The density of CdS (wurtzite) depends on the biaxial strain in the (10-10) plane. We seek the setting that gives 4.88 g/cm³, within 0.01 g/cm³, using calculations with PBEsol in VASP. The search is restricted to the settings at which runs can be performed, namely -1, 0, +1 and +2 %.

Starting at 0 %, we obtain 4.83 g/cm³.

We know from physics that stretching a crystal usually lowers its density. With the present value too low, the appropriate next setting is −1 %, and the calculation there gives 4.88 g/cm³. The result is within the tolerance, so the target of 4.88 g/cm³ is met and no further runs are needed.